Among 17 crystals of space group R3m, we look for a maximum zone-centre phonon frequency without LO shift of 397 cm⁻¹, with a tolerance of 20 cm⁻¹. The maximum zone-centre phonon frequency without LO shift is calculated with PBEsol in VASP 6.6.1, one crystal after another. For guidance, the table below gives the known mean atomic mass of each candidate.

```
candidate   mean atomic mass (u)
BeCd3SeS3                   65.2
CdSnS2                      73.8
MgGeN2                      31.2
MgZn3CdS5                   49.3
AlGaIn2Sb4                 101.7
ScInN2                      46.9
CdHgS2                      94.3
MgPbTeSe                   109.5
Cu3TeS3Cl                   56.2
Li2ZnCdP2                   42.3
ScAlB2N4                    18.7
Ga2PN                       46.1
MgCdSe2                     73.7
In5SbP4                     82.0
TlBiTeSe                   155.0
InAlSb2                     96.3
TlSiP                       87.8
```

The choice is guided by a trend seen in earlier results for crystals of space group R3m: a higher mean atomic mass mostly means a lower maximum zone-centre phonon frequency without LO shift.

The first candidate is MgCdSe2, and its maximum zone-centre phonon frequency without LO shift comes out as 278 cm⁻¹. This is too low, so we go to a crystal with a lower mean atomic mass: Cu3TeS3Cl, whose mean atomic mass is 56.2 u. It gives 352 cm⁻¹. Linear estimation from the last two results points to a mean atomic mass of about 45.6 u. Next is Ga2PN, closest at 46.1 u, giving 561 cm⁻¹. A straight line through the last two points reaches the target at a mean atomic mass near 54.0 u. The best match left is MgZn3CdS5, with a mean atomic mass of 49.3 u, which gives 390 cm⁻¹. This crystal is the one we were looking for.